For CuO (P4_2/mmc), we need the strain along [100] under uniaxial stress at which its uniaxial stress comes to -3.314 GPa within 0.300 GPa. We find it with PET-OMat-S runs in UPET 0.3.1. Any run has to use one of -2, -1, +1 and +2 %.

We start at -1 % and obtain -1.504 GPa. It is known that more stretching needs more tensile stress. As the current value is too high, the search moves to -2 % and obtains -3.120 GPa. This lies within the tolerance of the target, so the search ends after two runs.